Aim: find the biaxial strain in the (11-20) plane at which SiC (P6_3mc) has a density of 3.14 g/cm³ (tolerance 0.01 g/cm³). Method: Vashishta, run in LAMMPS. Calculations are limited to the settings 0, +1, +2 and +3 %.

First run at 0 %: 3.23 g/cm³. As the value is too high and stretching a crystal usually lowers its density, the search moves to +1 %. This gives 3.19 g/cm³. Drawing a straight line through the last two points puts the target near +2.2 %. The closest setting on offer is +2 %. Result: 3.14 g/cm³. That meets the target of 3.14 g/cm³ within tolerance. No further runs needed.